Find the pressure for which the change in volume per atom of GaBN2 (P-6m2) equals -6.283 %, within 0.300 %. The calculations use rev-vdW-DF2 and run in VASP 6.6.1. Calculations are available only at 1, 2, 3 and 4 GPa.

We start at 3 GPa. The result is -8.383 %. The value is below the target. We do not yet know the direction. A second run at 1 GPa gives -3.590 %. By a linear estimate, the target is reached at about 2.1 GPa. We take 2 GPa, the nearest setting. The run gives -6.224 %. This value is close enough to the target of -6.283 %. The search stops here.

For reference, the runs are listed below in the order in which they were made.

| pressure (GPa) | change in volume (%) |
|---|---|
| 3 | -8.383 |
| 1 | -3.590 |
| 2 | -6.224 |